Biaxial strain in the (001) plane required for a target volume per atom in Ga4AsP3 (P-4m2)

The question here is at which biaxial strain in the (001) plane the volume per atom of Ga4AsP3 (P-4m2) reaches 20.65 Å³, within 0.03 Å³. Calculations with r2SCAN+D3(BJ) in GPAW are used to answer it. Only the settings -2.4, -1.6, -0.8 and 0 % can be used for the calculations.

A first run at 0 % gives 20.84 Å³.

The value so far is too high. Since stretching a crystal usually gives it more volume, the next run moves to -0.8 %, which gives 20.66 Å³. With this result inside the tolerance, the search for 20.65 Å³ is complete after two runs.